Calculations with PBE, run in GPAW, were used to find the share of Sn replaced by Hf that brings the lattice parameter c of SiGeSn2O8 (Immm) to 6.5686 Å, allowing a deviation of 0.0030 Å. Calculations for this entry are available only at 0, 25, 50, 75 and 100 %.

At 50 %, the starting point, the calculation yields 6.5982 Å. The value is too high so far, and with a single data point the direction is not yet known. The second run, at 25 %, comes out at 6.5795 Å. By a linear estimate from the last two runs, the target should lie near 10 %. Using the closest available setting, 0 %, gives 6.5624 Å. The search ends without a setting inside the tolerance. The target of 6.5686 Å lies between the results for 0 % and 25 %, which are neighbours among the available settings, but both miss it. The closest is 0 %, with 6.5624 Å. Interpolating linearly between them places the target at roughly 9 %.